Locating a target density for ZnCd2HgS4 (P3m1) by scanning the biaxial strain in the (0001) plane

We determine the biaxial strain in the (0001) plane at which the density of ZnCd2HgS4 (P3m1) reaches 5.146 g/cm³ within 0.010 g/cm³, using PBE calculations in GPAW. The accessible settings are limited to -1.6, -0.8, 0, +0.8 and +1.6 %.

Starting from 0 %, the result is 5.202 g/cm³.

Because stretching a crystal usually lowers its density, a result that is too high points to +0.8 % as the next setting. This run gives 5.152 g/cm³.

The result agrees with the target of 5.146 g/cm³ within the tolerance, and the search is complete.